Screening films that contain tin for a target surface energy

Which of 11 films that contain tin has a surface energy of 0.62 J/m², within 0.04 J/m²? We calculate the surface energy one candidate at a time with MACE-MPA-0 in MACE. From earlier calculations, the candidates have the following values of mean nearest-neighbour distance.

```
candidate        crystal structure    film  mean nearest-neighbour distance (Å)
CdSnO3(001)                   Pnma  11.0 Å                               2.1165
Cs2SnCl6(111)                Fm-3m  12.4 Å                               2.7508
CdCu2Sn(11-20)               P-6m2   4.2 Å                               2.5955
Zn2GeSn2O8(100)               C2/m  10.4 Å                               1.9683
NiIrSn4(101)                P4/mmm   7.2 Å                               2.7110
Cu2PdSn(010)                P2_1/m   6.6 Å                               2.6420
SnPbTe2(010)                  C2/m   4.6 Å                               3.0042
SnSiO4(100)                P-42_1m   8.9 Å                               1.7618
Sn3N4(0001)                 P6_3/m   6.9 Å                               2.0732
ZnSnP2(110)                  I-42d   7.9 Å                               2.4190
Ni3Sn4(110)                   C2/m   3.9 Å                               2.5362
```

For films that contain tin, earlier results suggest that the surface energy is mostly lower where the mean nearest-neighbour distance is larger, and the search follows this trend. The first candidate is Cs2SnCl6(111), with a surface energy of 0.07 J/m². The value is too low, and CdSnO3(001), having a smaller mean nearest-neighbour distance of 2.1165 Å, is therefore examined. It gives 1.08 J/m². A straight line through the last two results puts the target at a mean nearest-neighbour distance of about 2.4054 Å. The closest remaining candidate is ZnSnP2(110) (2.4190 Å), which gives 0.67 J/m². A linear estimate from the last two points suggests a mean nearest-neighbour distance near 2.4559 Å. Of those left, Ni3Sn4(110), at 2.5362 Å, comes closest and yields 0.98 J/m². The result for Ni3Sn4(110) moved away from the target, against the rule of thumb, so the mean nearest-neighbour distance is not all that counts. We continue the search. To bring the value down, the search moves to a larger mean nearest-neighbour distance and takes NiIrSn4(101) (2.7110 Å), which gives 0.64 J/m². The search ends here, since this crystal is the one that matches 0.62 J/m².